### Maximum atomic spin moment of CoPt (P4/mmm) as a function of share of Pt replaced by Ir

For CoPt (P4/mmm), the share of Pt replaced by Ir is sought at which the maximum atomic spin moment equals 1.61 μB, within 0.01 μB. Calculations with LDA, carried out in SIESTA, provide the answer. Structural relaxation preceded these calculations and was carried out with PBEsol. Only the settings 0, 6.25, 12.5 and 25 % are accessible to calculation.

Starting at 0 %, one obtains 1.75 μB.
The next run uses 12.5 % and gives 1.70 μB. It was chosen because the first run, at a setting at one end of the range, had given a value that was too high, which left only settings on one side.
Since the last result approached the target without reaching it, the setting is moved further on, to 25 %, yielding 1.61 μB.
This result agrees with the target of 1.61 μB within the tolerance, and the search ends after three runs.

The table below records each run in the sequence in which it was performed.

<table>
<tr><th>share replaced (%)</th><th>max. spin moment of an atom (μB)</th></tr>
<tr><td>0</td><td>1.75</td></tr>
<tr><td>12.5</td><td>1.70</td></tr>
<tr><td>25</td><td>1.61</td></tr>
</table>